Target: a uniaxial stress of 2.57 GPa for Ta2Nb3C5 (Immm), within 0.50 GPa. The strain along [100] under uniaxial stress is varied in PET-OMAD-S runs with UPET. Settings are limited to -1.5, -0.75, +0.75 and +1.5 %.

First run at +1.5 %: 4.68 GPa. The value so far is too high. Since more stretching needs more tensile stress, the next run uses +0.75 %, which gives 2.32 GPa. That is close enough to the target of 2.57 GPa, and the search stops after two runs.